The question is which of 13 crystals of space group R3m has a bulk modulus of 36.9 GPa, within 3.0 GPa. We calculate the bulk modulus one candidate at a time, with PBE in CP2K.

Before choosing, we list the mean nearest-neighbour distance of each candidate, which earlier calculations have already provided.

```
candidate   mean nearest-neighbour distance (Å)
ZnHgS2                                    2.424
SiSn2Pb                                   2.728
HgCdSe2                                   2.698
MgSnN2                                    2.077
ZnCdSe2                                   2.542
Ga2AsP                                    2.421
In2AsP                                    2.615
AlIn3Sb2P2                                2.651
GeSnPb2                                   2.843
LiYTe2                                    2.859
Al2AsP                                    2.413
VGaC2                                     1.916
Bi5Sb3                                    3.039
```

Earlier results for crystals of space group R3m show that those with a larger mean nearest-neighbour distance mostly have a lower bulk modulus, and this guides the choice.

Our first choice is LiYTe2. The result is 18.0 GPa.

Since the value is too low, we pick a candidate with a smaller mean nearest-neighbour distance. That is HgCdSe2, at 2.698 Å, which yields 44.1 GPa.

Treating the last two results as lying on a straight line, we expect the target near a mean nearest-neighbour distance of 2.742 Å. We take SiSn2Pb, whose mean nearest-neighbour distance of 2.728 Å is closest, and get 37.7 GPa.

With this crystal the target of 36.9 GPa is met, and the search ends after three runs.